This study seeks the pressure that brings the lattice parameter a of BeTe (zinc blende) to 5.545 Å, within 0.002 Å, by means of GFN1-xTB calculations with tblite. Calculations could be carried out only at 0, 0.5, 1, 1.5 and 2 GPa.

The search starts at 0 GPa and returns 5.554 Å.

The current value is too high. As pressure usually shortens the lattice parameters, the appropriate next setting is 0.5 GPa, for which the calculation returned 5.544 Å. The value thus meets the target of 5.545 Å within the stated tolerance, and the search ends here after two runs.